We search for the biaxial strain in the (100) plane that sets the volume per atom of NiCu3 (Cmmm) to 11.278 Å³ within 0.030 Å³. Each run uses PBEsol in GPAW 26.7.0. Calculations are available only at -2.4, -1.2, 0, +1.2 and +2.4 %.

At −2.4 %, the first calculation yields 10.854 Å³. The result to date is too low. The next step follows from the fact that stretching a crystal usually gives it more volume. Setting 0 % gives 11.118 Å³. A linear estimate from the last two runs points to about +1.5 %. We run the closest available setting, +1.2 %. This yields 11.272 Å³. This agrees with the target within the tolerance, and the search ends.